The aim here is to find the biaxial strain in the (100) plane for which AlAg2Pt2As (P4mm) has a volume per atom of 17.000 Å³, to within 0.008 Å³. Calculations were carried out with SIESTA 5.4.2 at the PBEsol level. Runs are available at -1, -0.5, 0, +0.5 and +1 % and at no other settings.

The first run, at 0 %, gives 16.919 Å³. Given that stretching a crystal usually gives it more volume, and that the value found so far is too low, the search continues at +1 %. The result there is 16.995 Å³. This meets the target within the tolerance, and the search is therefore complete.